Finding the biaxial strain in the (0001) plane at which VB2 (P6/mmm) has the desired density

The aim is to find the biaxial strain in the (0001) plane at which the density of VB2 (P6/mmm) comes to 5.195 g/cm³, within 0.010 g/cm³. Calculations with PBE in VASP are used for this. Only the settings -3, -2, -1 and 0 % are available for runs.

The first run, at −2 %, gives 5.270 g/cm³.

The value obtained is too high. Physically, stretching a crystal usually lowers its density. The search accordingly proceeds to 0 %, with a result of 5.117 g/cm³.

Drawing a straight line through the last two results places the target at about −1.0 %. The run is made at −1 %, the nearest setting, and gives 5.193 g/cm³.

The result lies within the tolerance of the target value, so the search is complete after three runs.